Search among crystals of three elements for a target effective hole mass

Among 14 crystals of three elements, I searched for one with an effective hole mass within 0.1 mₑ of 2.0 mₑ, calculating the candidates one at a time with PBE in the unnamed code.

Earlier calculations give the band gap of all candidates, as listed below.

```
candidate         band gap (eV)
Sc2Si2O7 (C2/m)             4.3
Mg4Zn3O7 (C2/m)             2.1
PbTiO3 (I4/m)               2.4
Zr2TiO6 (P-3m1)             1.9
Li8S3O (Pm-3m)              3.0
LiAuO (Fddd)                0.7
HgPbS2 (P-4m2)              0.5
Hf3SnO8 (I-42m)             3.6
YAl2N3 (Immm)               1.4
Ti2Sn3O10 (Cmmm)            1.7
Ag4SO (P-43m)               0.7
LaScO3 (I4/mcm)             3.3
ZnCd3Se4 (Pmm2)             0.6
Si3Ge3N8 (R-3m)             1.7
```

Among crystals of three elements, earlier results show that those with a larger band gap mostly have a larger effective hole mass. I used this to guide the choice.

The first candidate is YAl2N3, and its effective hole mass comes out as 0.4 mₑ.

That is too low, so I turned next to a crystal with a larger band gap: Hf3SnO8, whose band gap is 3.6 eV. It gives 1.6 mₑ.

A straight line through the last two results puts the target at a band gap of about 4.3 eV. Of the remaining candidates, Sc2Si2O7 comes nearest, at 4.3 eV. It gives 3.3 mₑ.

I made three runs in total and did not find the crystal I was looking for. By the rule behind the search and the values obtained, its band gap should lie between 3.6 eV and 4.3 eV. None of the candidates left untried falls in that window. The nearest value came from Hf3SnO8, with 1.6 mₑ.